For BAs (P6_3/mmc), the biaxial strain in the (0001) plane was sought at which the strain normal to the plane equals −0.069 % to within 0.005 %, using VASP with r2SCAN+rVV10. No settings other than -1, -0.5, +0.5 and +1 % are accessible in the calculations.

Starting at +0.5 % gave 0.021 %. Being above the target, this value calls for a second run to show which way to go. At −0.5 %, −0.030 % was obtained. A linear estimate from the last two results places the target near −1.26 %. The closest available setting is −1 %, which gave −0.072 %. This is within the tolerance of the target, and the search was ended after three runs.

A complete list of the runs, in the order in which they were performed, is given in the table below.

```
strain (%)  normal strain (%)
0.5                     0.021
−0.5                   −0.030
−1                     −0.072
```